Among 9 crystals of space group Amm2, we look for one with a Fermi velocity of 3.66 ×10⁵ m/s within 0.07 ×10⁵ m/s, calculating candidates one at a time with PBEsol in SIESTA. Prior to these calculations, the structures were relaxed with r2SCAN.

The table gives the known mean atomic mass of each candidate.

| candidate | mean atomic mass (u) |
|---|---|
| ZrNbCu2 | 77.81 |
| ZrNbAu2 | 144.52 |
| VMoB2 | 42.13 |
| VCrB2 | 31.14 |
| ZrNbZn2 | 78.72 |
| TiVB2 | 30.11 |
| YNiC2 | 42.91 |
| VWB2 | 64.10 |
| ZrNbAg2 | 99.97 |

Previous results for crystals of space group Amm2 link a higher mean atomic mass mostly to a lower Fermi velocity, and the choice is based on this.

For the first candidate, ZrNbAu2, the Fermi velocity is 2.79 ×10⁵ m/s. Since the result is too low, we turn to a lower mean atomic mass and take ZrNbAg2 (99.97 u). It gives 3.09 ×10⁵ m/s. Being too low, the result calls for a lower mean atomic mass. ZrNbCu2, with 77.81 u, gives 2.00 ×10⁵ m/s. Contrary to the rule of thumb, the result moved away from the target with ZrNbCu2. Factors other than the mean atomic mass play a role, and we go on. A lower mean atomic mass should raise the result, so TiVB2 (30.11 u) is calculated next, giving 3.67 ×10⁵ m/s. This result is within tolerance of the target, so this is the crystal sought.